### Reaching a target lattice parameter c in GeSb2Se4 (I-4m2) by adjusting the pressure

Using LDA in VASP, we look for the pressure that brings the lattice parameter c of GeSb2Se4 (I-4m2) to 11.03 Å, with a tolerance of 0.01 Å. The available settings are limited to 0, 0.5, 1 and 1.5 GPa.

Our first try is at 0 GPa, which gives 11.07 Å.

Our current value is too high, and pressure usually shortens the lattice parameters. The search therefore moves to 1 GPa, which gives 11.00 Å.

Drawing a straight line through the last two results, we expect the target near 0.57 GPa. We take the closest available setting, 0.5 GPa, and get 11.03 Å.

This is close enough to the target, and no further runs are needed.